**FeNiPt (P3m1): the biaxial strain in the (11-20) plane required for a given mean nearest-neighbour distance**

For FeNiPt (P3m1), the biaxial strain in the (11-20) plane was sought at which the mean nearest-neighbour distance equals 2.5135 Å, within 0.0005 Å. The answer was obtained from PBEsol calculations in VASP 6.6.1. Calculations are restricted to the settings -0.8, 0, +0.8 and +1.6 %, and no others can be run.

First, a run at +1.6 % was made, giving 2.5180 Å. So far the value is too high. The next setting, +0.8 %, was picked on the side indicated by the fact that stretching a crystal usually moves its atoms apart, and it gave 2.5145 Å. The step brought the value closer, but not close enough, so 0 % was tried next, further in the same direction. It gave 2.5133 Å. The target of 2.5135 Å is met within the tolerance, so no further runs were needed. Exactly 2.5135 Å would be obtained at about +0.133 %, as estimated by interpolation between the runs.